## Matching a required band gap among crystals of space group Pnma that contain oxygen

A band gap of 3.999 eV, within 0.100 eV, is the target for a search among 9 crystals of space group Pnma that contain oxygen. The calculations use PBE in FLEUR, one candidate after another.

The mean atomic mass of the candidates, known in advance, is listed below.

```json
[
  {"candidate": "GdScO3", "mean atomic mass (u)": 50.04},
  {"candidate": "LaInO3", "mean atomic mass (u)": 60.35},
  {"candidate": "SrSnO3", "mean atomic mass (u)": 50.87},
  {"candidate": "HfO2", "mean atomic mass (u)": 70.16},
  {"candidate": "YAlO3", "mean atomic mass (u)": 32.78},
  {"candidate": "CdSnO3", "mean atomic mass (u)": 55.82},
  {"candidate": "ScGaO3", "mean atomic mass (u)": 32.54},
  {"candidate": "ScAlO3", "mean atomic mass (u)": 23.99},
  {"candidate": "LaYO3", "mean atomic mass (u)": 55.16}
]
```

Earlier results for crystals of space group Pnma that contain oxygen show that those with a higher mean atomic mass mostly have a smaller band gap. This guides the choice among the candidates.

The calculation for HfO2 comes first and yields 3.455 eV.

Too low, so the search moves to a lower mean atomic mass. The choice is LaInO3, with 60.35 u, which gives 2.725 eV.

Against the rule of thumb, LaInO3 moved the result away from the target. The mean atomic mass alone does not decide the outcome. Since the value lies below the target, GdScO3 is chosen next for its lower mean atomic mass of 50.04 u. It yields 3.186 eV.

Drawing a straight line through the last two results gives a mean atomic mass of about 31.86 u. ScGaO3, with 32.54 u, lies nearest and yields 4.037 eV.

Its result meets the target of 3.999 eV within the tolerance, and the search among the crystals ends.